# Searching films that contain caesium for a target ionisation energy

Out of 11 films that contain caesium, we want one whose ionisation energy comes to 5.9 eV, with a tolerance of 0.1 eV. The ionisation energy is computed with PBEsol in Quantum ESPRESSO 7.5, one candidate after another.

The table below lists the band gap of each candidate, taken from earlier calculations.

```
candidate,crystal structure,film,band gap (eV)
CsReN2F2(001),C2/c,12.2 Å,1.6
CsRbNiF6(110),F-43m,6.1 Å,1.8
CsRbO2(100),Imm2,10.5 Å,1.0
CsKF2(110),P4/mmm,8.6 Å,4.5
CsHF2(100),I4/mcm,6.1 Å,6.4
CsCdBr3(10-10),P6_3/mmc,6.6 Å,3.2
Cs2PtH6(110),Fm-3m,12.5 Å,3.7
CsBaI3(001),Pnma,10.1 Å,3.7
Cs2SnCl6(110),Fm-3m,3.7 Å,3.1
CsScF4(100),I-4m2,8.1 Å,6.4
CsCl(001),rock salt,6.9 Å,4.7
```

Within films that contain caesium, earlier results link the two properties. Crystals with a larger band gap mostly have a higher ionisation energy, and we pick the next candidate with this in mind.

Our first candidate, CsCdBr3(10-10), gives an ionisation energy of 5.7 eV. That is too low, so we move to a crystal with a larger band gap: Cs2PtH6(110), at 3.7 eV. It gives 5.2 eV. The result for Cs2PtH6(110) breaks the rule of thumb, a reminder that the band gap is not the only factor. The search continues. We are below the target. The next crystal, CsKF2(110), has a larger band gap (4.5 eV) and gives 5.3 eV. To bring the result up, we choose CsCl(001), whose band gap of 4.7 eV is larger. Its result is 5.8 eV. This crystal meets the target of 5.9 eV within the tolerance, so we stop after four runs.